For Ga3AlAs4 (Cm), the question is which thickness of a film with (010) faces yields an ionisation energy of 5.354 eV, within 0.020 eV. The answer is sought through PBE calculations performed with GPAW 26.7.0. The runs were restricted to 4.1, 6.1, 8.2 and 10.2 Å, and no other settings can be evaluated.

At 10.2 Å, the initial calculation yields 5.039 eV.
An extreme setting was used for the first run, and the resulting value fell short of the target. The remaining settings all lie on one side of it. Of these, 6.1 Å came next and gave 5.115 eV.
Moving further in the same direction, the next run is made at 4.1 Å, with the result 5.346 eV.
With this result inside the tolerance, the search stops.